Which of 13 crystals of space group I-4 has a band gap of 1.71 eV, within 0.20 eV? The search answers this by calculating one candidate at a time with HSE06@PBE in GPAW 26.7.0. The structures used here come from an earlier relaxation with PBE.

Each candidate appears below with its known mean atomic mass.

| candidate | mean atomic mass (u) |
|---|---|
| NaLaZrHfO6 | 53 |
| WMoPb2O8 | 69 |
| Ca2WSeO8 | 39 |
| Ca2WMoO8 | 41 |
| ZnGa2Te4 | 102 |
| ZnAg2SiSe4 | 78 |
| Ga5AsP4 | 55 |
| ZnAlGaSe4 | 68 |
| Li2CdSiS4 | 35 |
| LiLaZrHfO6 | 51 |
| ZrHfGe2O8 | 45 |
| LiGeBO4 | 22 |
| Be2SiGeAs4 | 52 |

Within crystals of space group I-4, the band gap is mostly smaller where the mean atomic mass is higher. This rule from earlier results directs the search. The first run is for NaLaZrHfO6. It gives 5.85 eV. The target is lower than this. A higher mean atomic mass is needed. ZnGa2Te4, with 102 u, yields 1.67 eV. This is within the tolerance. This crystal is the one sought.